The density was to come to 4.37 g/cm³, within 0.10 g/cm³, for one of 11 crystals that contain selenium. The candidates were calculated singly with PET-MAD-S 1.6 in UPET 0.3.1. Known values of the mean atomic mass for the candidates were as follows:

```
candidate               mean atomic mass (u)
Zn4PbTe4Se (R3m)                      105.81
GeSnSeS3 (P1)                          61.08
Zr2SeS (Imm2)                          73.37
Zn2Cd3HgSe6 (P3m1)                     95.20
MgPb2SeS2 (P3m1)                       96.97
Mg6SeS5 (P31m)                         32.09
Cd5Te4Se (R3m)                        115.14
PtTeSe (P3m1)                         133.88
MgCuSe2 (P3m1)                         61.45
Cs2TiCu2Se4 (P4_2/mcm)                 84.07
LuTa2BiSe8 (Cm)                       114.80
```

Earlier results for crystals that contain selenium showed that those with a higher mean atomic mass mostly had a higher density. This guided the choice of candidates. For GeSnSeS3, the first candidate, the density came out as 3.73 g/cm³. Being too low, the result pointed to a higher mean atomic mass. Zr2SeS (73.37 u) was calculated next and gave 6.35 g/cm³. A linear estimate from the last two results pointed to a mean atomic mass of about 64.08 u. The nearest remaining candidate was MgCuSe2 (61.45 u), which gave 4.38 g/cm³. This one fell within the tolerance and was taken as the result of the search for 4.37 g/cm³.